The aim is to find, among 10 crystals of space group P-3m1, one with a shear modulus of 112.7 GPa (tolerance 5.0 GPa). Candidates are calculated one by one using PET-OMat-S in UPET 0.3.1.

Earlier calculations give the following values of formation energy for the candidates:

| candidate | formation energy (eV/atom) |
|---|---|
| Sc2InN3 | -1.2013 |
| Hf2TiCN2 | -1.5319 |
| TiMnP2 | -0.8475 |
| Ni3PdSi2 | -0.5010 |
| TiVN2 | -1.4033 |
| Cr2TeSe | -0.1422 |
| Zr2HfCN2 | -1.5673 |
| Ni3IrSi2 | -0.4933 |
| YMn2Sb2 | -0.2580 |
| PtRu4 | 0.0003 |

For crystals of space group P-3m1, earlier results link a higher formation energy to a lower shear modulus in most cases, so candidates were chosen with this in mind.

1. The first candidate is Hf2TiCN2, with a shear modulus of 163.7 GPa.
2. Too high. Moving to a higher formation energy, the search takes TiMnP2, at -0.8475 eV/atom, which returns 83.8 GPa.
3. On a linear estimate the target corresponds to a formation energy of about -1.0950 eV/atom. Among those left, Sc2InN3 lies closest with -1.2013 eV/atom. Its result is 109.7 GPa.

This crystal is therefore the one sought, and the search ends here.